Searching crystals that contain silicon for a target basal-plane product of resistivity and mean free path

Here we go through 8 crystals that contain silicon, calculating the basal-plane product of resistivity and mean free path of one at a time with r2SCAN in the unnamed code, until one reaches 12.77 ×10⁻¹⁶ Ω m² within 0.10 ×10⁻¹⁶ Ω m². Before these calculations, all structures had been relaxed with PBEsol. From earlier calculations, the candidates have the following Fermi velocities.

```
candidate         mean Fermi velocity (×10⁵ m/s)
TaSiGe2 (R-3m)                             6.393
NbSiC2 (P-4m2)                             3.533
TaSiC2 (R-3m)                              7.005
CoRuSi2 (P4/mmm)                           4.058
MoSiC2 (P-4m2)                             3.937
TaSiB2 (R-3m)                              6.017
TaSiC2 (P-4m2)                             4.241
CoNiSi2 (P4/mmm)                           4.143
```

Among crystals that contain silicon, a higher Fermi velocity has in earlier results mostly gone with a larger basal-plane product of resistivity and mean free path, and we use this to pick the next candidate.

The first candidate is NbSiC2, and its basal-plane product of resistivity and mean free path comes out as 8.64 ×10⁻¹⁶ Ω m². The result is below the target. Next is TaSiGe2, with a higher Fermi velocity of 6.393 ×10⁵ m/s, which gives 12.75 ×10⁻¹⁶ Ω m². This is the crystal we were after, which ends the search after two runs.